Finding the biaxial strain in the (001) plane that gives B2SbAs (P-4m2) the wanted strain normal to the plane

Using SIESTA with WC, I searched for the biaxial strain in the (001) plane at which the strain normal to the plane of B2SbAs (P-4m2) comes to -1.1 %, within 0.1 %. The settings we could run are -2, -1, +1 and +2 %. Nothing in between was computed.

Starting point -1 %, result 0.6 %.
A crystal that is stretched in a plane usually gets thinner across it. Given that the value is too high, +1 % is the sensible next setting, and it gives -0.6 %.
A straight line through the last two runs reaches the target at about +1.8 %. The nearest available setting is +2 %, which gives -1.1 %.
Good enough. The search ends here, after three runs in total.